We search for the biaxial strain in the (0001) plane that brings the density of Ta3Nb5N8 (P3m1) to 11.136 g/cm³. The tolerance is 0.020 g/cm³. All runs use r2SCAN in VASP. Calculations can be done for -2.4, -1.6, -0.8 and 0 % and for no other setting.

The search begins with a run at −1.6 %, which gives 11.000 g/cm³. The current value is too low. The next setting follows from physics, because stretching a crystal usually lowers its density. We choose −2.4 %. It yields 11.146 g/cm³. This result meets the target. The search stops after two runs. By interpolation, the value would be exactly 11.136 g/cm³ at about −2.345 %.